## Finding the biaxial strain in the (0001) plane that gives Co2CuAg (R3m) a desired volume per atom

Calculations with PBEsol in VASP are used to determine the biaxial strain in the (0001) plane at which Co2CuAg (R3m) reaches a volume per atom of 12.50 Å³, allowing a deviation of 0.02 Å³. Calculations are available only at -1, 0, +1 and +2 %, so the answer can be given only in terms of these settings.

The search begins at 0 %, where the calculation yields 12.33 Å³. The value obtained so far is too low, and since stretching a crystal usually gives it more volume, the next run was placed at +2 %, which gave 12.65 Å³. A linear estimate based on the last two runs puts the target near +1.1 %. Since the closest setting available is +1 %, the run is made there, with a result of 12.49 Å³. Since this agrees with the target of 12.50 Å³ within the tolerance, no further runs are needed.